### Searching crystals of space group P3m1 that contain hydrogen for a chosen minimum direct gap

Which of 10 crystals of space group P3m1 that contain hydrogen had a minimum direct gap of 1.40 eV, within 0.04 eV? The minimum direct gap was calculated for one candidate at a time with PBEsol in VASP 6.6.1.

Before the search, the mean atomic mass was on hand for all candidates:

| candidate | mean atomic mass (u) |
|---|---|
| SrAlGeH | 47.1 |
| KAgB2H8 | 14.7 |
| SrGaGeH | 57.7 |
| KLuZnH6 | 31.7 |
| Sr2PH | 51.8 |
| SrGaSnH | 69.3 |
| KLuCdH6 | 36.9 |
| Ba4AlGa3Si4H4 | 56.4 |
| BaGaGeH | 70.2 |
| BaGaSiH | 59.0 |

This rule held for crystals of space group P3m1 that contain hydrogen in earlier results: those with a higher mean atomic mass mostly had a smaller minimum direct gap. It shaped the order of the search.

First came SrAlGeH, and its minimum direct gap turned out to be 1.32 eV. That was too low, so the next candidate had a lower mean atomic mass: KLuCdH6, with 36.9 u. It gave 1.30 eV. The value for KLuCdH6 ended up further from the target, so the mean atomic mass evidently did not settle everything. The search proceeded. Since the value was below the target, KLuZnH6 was tried next, with a lower mean atomic mass of 31.7 u. The result was 1.38 eV. With that result, the search had found its crystal after three runs.